The aim here is to find the strain along [010] under uniaxial stress at which the density of Zr3GeO8 (Pmmm) reaches 5.21 g/cm³ within 0.01 g/cm³, using LAK calculations in VASP. Runs are available at 0, +1, +2 and +3 % and at no other settings, which means the setting in question can only be one of these.

The search begins at 0 %, where the result is 5.32 g/cm³. It is known that stretching a crystal usually lowers its density. With the current value too high, this pointed the search toward +1 %, and the run there gave 5.28 g/cm³.

From a straight line through the last two runs, the target should be reached at about +2.8 %. The next run is therefore made at +3 %, the nearest setting available, and gives 5.21 g/cm³. The result is within the tolerance of the target, which concludes the search.